The aim here is to find the biaxial strain in the (001) plane for which SiC3 (P-4m2) has a mean nearest-neighbour distance of 1.710 Å, within 0.002 Å, using rSCAN calculations in VASP 6.6.1. Runs are limited to -2, -1, 0, +1 and +2 %, and no intermediate settings are available.

The initial calculation at 0 % yields 1.690 Å. Physically, stretching a crystal usually moves its atoms apart. As the value so far is too low, the next run was made with +1 %, which yields 1.701 Å. A straight line through the last two runs reaches the target at about +1.8 %. The nearest available setting is +2 %, which gives 1.711 Å. This lies within the tolerance, and the search is complete after three runs in total.